### Finding the pressure that gives Si7Ge (Pmm2) a target mean nearest-neighbour distance

At which pressure does the mean nearest-neighbour distance of Si7Ge (Pmm2) reach 2.3130 Å, within 0.0010 Å? Calculations with LDA in CP2K answer this. Calculations can be run at 0, 1, 2, 3 and 4 GPa and at no other settings.

Starting at 0 GPa, the result is 2.3365 Å. The current value is too high. Since pressure usually brings the atoms closer together, the next run uses 2 GPa, which gives 2.3209 Å. A straight line through the last two runs reaches the target at about 3.0 GPa. The nearest available setting, 3 GPa, gives 2.3136 Å. This meets the target 2.3130 Å within the tolerance. The search ends here, after three runs.